## On the strain along a shortest lattice vector under uniaxial stress required for a given minimum direct gap of Sb2Te2Se (single layer)

At which strain along a shortest lattice vector under uniaxial stress does the minimum direct gap of Sb2Te2Se (single layer) come to 1.15 eV, within 0.01 eV? Calculations with HSE06@PBE, carried out in GPAW, are used to answer this. All calculations use crystal structures that had previously been relaxed with PBE. Runs are possible at 0, +1, +2 and +3 %, and at no intermediate or other setting.

At +2 %, the first calculation yields 1.19 eV. This exceeds the target. To learn which way to go, a second run is made at 0 %, which gives 1.25 eV. A linear estimate from the last two results places the target at about +3.3 %. The closest setting available, +3 %, gives 1.15 eV. This lies within the tolerance of the target value, and no further runs are needed.